Question: at which share of Al replaced by In does the volume per atom of Al4Sb3As (P-43m) reach 31.83 Å³, within 0.30 Å³? Answered by calculations with PET-OMAD-S+D3(BJ) in UPET. Available settings for the runs: 0, 25, 50, 75 and 100 %. No other values can be run.

The first calculation, at 50 %, yields 29.05 Å³.
Result too low, direction unknown from one point. Run at 75 % gives 30.36 Å³.
Not yet far enough. Continuing in the same direction to 100 % gives 31.80 Å³.
That meets the target 31.83 Å³ within tolerance. Search stopped after three runs.

For reference, the full sequence of runs is tabulated below.

| share replaced (%) | volume per atom (Å³) |
|---|---|
| 50 | 29.05 |
| 75 | 30.36 |
| 100 | 31.80 |